## HfTa2NbN4 (P-6m2): finding the biaxial strain in the (0001) plane that gives the wanted volume per atom

Here we look for a biaxial strain in the (0001) plane that brings the volume per atom of HfTa2NbN4 (P-6m2) to 11.16 Å³. The tolerance is 0.03 Å³. The runs use PET-OMat-S in UPET 0.3.1. Only a fixed set of settings can be run: 0, +1.2, +2.4 and +3.6 %.

We start at 0 %. The result is 10.98 Å³. With the value too low, we look to what we know: stretching a crystal usually gives it more volume. This points to +2.4 %, which gives 11.33 Å³. The linear estimate from the last two runs is about +1.2 %. The nearest setting is +1.2 %. There we get 11.15 Å³. Good, that is within the tolerance. No more runs are needed.

Below is a list of every run just described, kept in the order they were carried out.

| strain (%) | volume per atom (Å³) |
|---|---|
| 0 | 10.98 |
| 2.4 | 11.33 |
| 1.2 | 11.15 |